The question is which of 15 single layers reaches an electron affinity of 5.507 eV, to within 0.090 eV. Each candidate is calculated separately with WC, using GPAW. All structures had first been relaxed with r2SCAN. The properties were then calculated with another method.

The following table gives the band gap of the candidates, taken from earlier calculations.

```
candidate     band gap (eV)
Sn2SeS3               1.038
ZrHfS4                1.062
Sc2Ge2S5              0.946
Sc2Pb2S5              0.581
ZrHfSe4               0.428
AlTe                  1.874
HfSn3Se2S6            0.455
GeAs                  1.553
PbBr2                 2.625
W2MoTe2Se2S2          1.379
CdPb2Br6              2.913
Sc2Sn2S5              0.200
Al2TeSe               1.787
CdBr2                 3.238
ZrSn2Se5S             0.376
```

Earlier results for single layers show that those with a larger band gap mostly have a smaller electron affinity. This rule guides the choice of the next candidate.

Candidate 1 is Al2TeSe, with a calculated electron affinity of 3.483 eV.

The result is below the target. The next choice is a crystal with a smaller band gap: Sc2Sn2S5, at 0.200 eV. It gives 5.492 eV.

The value is within the tolerance. This crystal is therefore the one sought, and the search ends after two runs.